Dependence of the mean nearest-neighbour distance of Sr3Nb2S7 (C2/m) on pressure

At what pressure does the mean nearest-neighbour distance of Sr3Nb2S7 (C2/m) equal 2.5547 Å to within 0.0010 Å? This is determined by PBEsol calculations in the unnamed code. Only the settings 0, 0.5, 1, 1.5 and 2 GPa can be computed.

A first calculation at 0 GPa returns 2.5599 Å. It is known that pressure usually brings the atoms closer together. With the present value too high, the next run uses 1 GPa and gives 2.5497 Å. Assuming a straight line through the last two results, the target lies near 0.51 GPa. The run is made at the closest available setting, 0.5 GPa, and gives 2.5549 Å. The deviation from 2.5547 Å is within the tolerance. The search is complete after three runs.